For ZnAl2SnN4 (Pm), the question is which biaxial strain in the (001) plane gives a band gap of 0.835 eV, within 0.006 eV. Calculations with PBEsol, run in GPAW, are used to answer it. For this question, results exist at -1, 0, +1 and +2 % only.

The first run, at 0 %, gives 0.796 eV. That lies too low. To learn which way the value moves, a second run is made at +1 %. It gives 0.753 eV. A linear estimate from the last two results puts the target near −0.9 %. We run the closest available setting, −1 %, and obtain 0.832 eV. This meets the target within the tolerance, and the search stops after three runs.

The complete set of runs described here is given in the table that follows, in chronological order.

```
strain (%)  band gap (eV)
0                   0.796
1                   0.753
−1                  0.832
```